## A search over the pressure for a given change in volume per atom of InSi (I-4m2)

We wanted to find the pressure at which the change in volume per atom of InSi (I-4m2) came to −1.6 %, within 0.1 %, and answered this with PET-OMat-S calculations in UPET 0.3.1. Only 0.5, 1, 1.5 and 2 GPa were open to calculation, so the answer had to be chosen from among these values.

The search started with a run at 2 GPa, which gave −3.3 %.

With the first run at the end of the available range and its result too low, every remaining candidate lay on one side. We took 1 GPa next and obtained −1.6 %.

This was within the tolerance of the target, and the search ended after two runs.